## Tuning the mean nearest-neighbour distance of Ti (bcc) by pressure

Problem: find the pressure for which the mean nearest-neighbour distance of Ti (bcc) equals 2.799 Å within a tolerance of 0.002 Å. Calculations use PBE in SIESTA 5.4.2. Consider only 0, 1.5, 3 and 6 GPa, since runs at any other setting are not possible here.

A first calculation at 0 GPa gives 2.824 Å. The current result is too high. It is known that pressure usually brings the atoms closer together. The search therefore moves to 3 GPa, which gives 2.800 Å. This lies within the tolerance, and the search ends.